Finding the pressure that gives Ga2O3 (C2/m) the minimum direct gap we want

We want to find the pressure at which Ga2O3 (C2/m) has a minimum direct gap of 4.10 eV, give or take 0.06 eV. To get there, we run r2SCAN in the unnamed code. The runs are limited to -2, -1, 0, 0.9, 2.1, 4.5, 9, 15, 22.5 and 30 GPa, with nothing in between.

The first run, at 0 GPa, gives 3.05 eV. We're under the target. To see which way things go, we try 0.9 GPa, and that gives 3.09 eV. The linear estimate from the last two runs puts the target at about 23.62 GPa. At 22.5 GPa, the nearest option, we get 3.91 eV. If you draw a straight line through the last two points, it reaches the target near 27.50 GPa. So we go to 30 GPa, the closest available, and get 4.11 eV. This is close enough to 4.10 eV, within the tolerance, so the search is done after four runs.